# Finding the biaxial strain in the (0001) plane at which BaAlGeH (P3m1) reaches a target mean nearest-neighbour distance

The task is to tune the biaxial strain in the (0001) plane for BaAlGeH (P3m1) until its mean nearest-neighbour distance is 2.108 Å, give or take 0.001 Å. Each run is a CHGNet 0.3.0+D3(BJ) calculation in the chgnet package. The setting is limited to a fixed set. It can take -2, -1, 0, +1 and +2 %, and nothing in between.

At 0 %, the first run gives 2.122 Å.

So far the value is too high. Physics helps here: stretching a crystal usually moves its atoms apart. The next run therefore uses -2 % and gives 2.108 Å. This meets the target of 2.108 Å. The search took two runs.